Goal: a Drude plasma energy of 6.388 eV, within 0.100 eV, among 10 crystals of two elements. Candidates are run singly with r2SCAN in VASP. The calculations used structures previously relaxed with PBEsol. Earlier calculations provide the following Fermi velocities for the candidates.

```json
[
  {"candidate": "AlRh", "structure": "CsCl type", "mean Fermi velocity (×10⁵ m/s)": 6.13},
  {"candidate": "ZnAu", "structure": "CsCl type", "mean Fermi velocity (×10⁵ m/s)": 15.90},
  {"candidate": "TiS", "structure": "P4/nmm", "mean Fermi velocity (×10⁵ m/s)": 3.88},
  {"candidate": "YS", "structure": "rock salt", "mean Fermi velocity (×10⁵ m/s)": 9.36},
  {"candidate": "Ca2N", "structure": "R-3m", "mean Fermi velocity (×10⁵ m/s)": 5.13},
  {"candidate": "TaAl2", "structure": "I4/mmm", "mean Fermi velocity (×10⁵ m/s)": 5.30},
  {"candidate": "YZn", "structure": "CsCl type", "mean Fermi velocity (×10⁵ m/s)": 3.79},
  {"candidate": "TaW", "structure": "CsCl type", "mean Fermi velocity (×10⁵ m/s)": 7.07},
  {"candidate": "ZrS", "structure": "P4/nmm", "mean Fermi velocity (×10⁵ m/s)": 5.88},
  {"candidate": "TiAl2", "structure": "I4/mmm", "mean Fermi velocity (×10⁵ m/s)": 5.02}
]
```

Earlier results for crystals of two elements show that those with a higher Fermi velocity mostly have a higher Drude plasma energy. This guides the choice of the next candidate. Starting with YZn, the calculated Drude plasma energy is 4.561 eV. TaW follows, chosen for its higher Fermi velocity of 7.07 ×10⁵ m/s. Result: 8.238 eV. Estimating linearly, the target corresponds to a Fermi velocity of about 5.42 ×10⁵ m/s. TaAl2, at 5.30 ×10⁵ m/s, is run next and gives 6.345 eV. The target is met within the tolerance, and this crystal ends the search.